Which biaxial strain in the (010) plane gives TaPt3Se6S2 (Pm) a volume per atom of 20.93 Å³, to within 0.06 Å³? Runs with PBE+D3(BJ) in the unnamed plane-wave code settle the question. Only the settings -2, -1, 0, +1 and +2 % are available for runs.

At 0 %, the first calculation yields 20.27 Å³. So far the result is too low. We know that stretching a crystal usually gives it more volume. This tells us which side to search, and the next run uses +1 %, which gives 20.59 Å³.

A linear estimate from the last two runs points to about +2.1 %. You take the closest setting, +2 %, and get 20.91 Å³. With this result the search is complete.

All runs from the steps above appear in the next table, in the order in which they were made.

| strain (%) | volume per atom (Å³) |
|---|---|
| 0 | 20.27 |
| 1 | 20.59 |
| 2 | 20.91 |